At which share of I replaced by Br does the lattice parameter a of MgI2 (single layer) reach 3.866 Å, within 0.020 Å? PBEsol calculations in SIESTA 5.4.2 answer this. The available settings are 0, 37.5, 62.5, 87.5 and 100 %, and no others.

At 100 %, the first result is 3.837 Å.

With the starting setting at one end of the range giving too low a value, all remaining candidates lie on one side. Running 87.5 % gives 3.878 Å. The result is close enough to 3.866 Å, and the search ends here.